### Among crystals of three elements, a crystal with the wanted Debye temperature

Among 8 crystals of three elements, the aim is to find a crystal with a Debye temperature of 248.16 K, within 10.00 K. The calculations use revPBE+D3 in SIESTA and treat one candidate at a time. Earlier calculations give the following mean nearest-neighbour distance for each of the candidates.

```
candidate	structure	mean nearest-neighbour distance (Å)
GaIn2As3	I-4m2	2.593
Zn2CdTe3	C222_1	2.694
Sr2CaO3	P-3m1	2.514
Cd3SeS2	Imm2	2.554
Na9SbP2	Immm	3.021
GaIn2Sb3	I-4m2	2.784
MgSiN2	I-42d	1.849
MgSiAs2	I-42d	2.434
```

Since earlier results for crystals of three elements show that those with a larger mean nearest-neighbour distance mostly have a lower Debye temperature, the mean nearest-neighbour distance of each candidate offered a guide to where its Debye temperature would lie. For the first candidate, GaIn2Sb3, the calculated Debye temperature is 210.22 K. The result is too low. Turning to a smaller mean nearest-neighbour distance, the next candidate is Zn2CdTe3 (2.694 Å), which gives 179.70 K. Against the rule of thumb, Zn2CdTe3 took the result further from the target. The mean nearest-neighbour distance is therefore not all that matters, and the search proceeds. With the value too low, a candidate with a smaller mean nearest-neighbour distance follows. GaIn2As3, whose mean nearest-neighbour distance is 2.593 Å, gives 253.50 K. The crystal therefore meets the condition, and no further candidates need to be checked.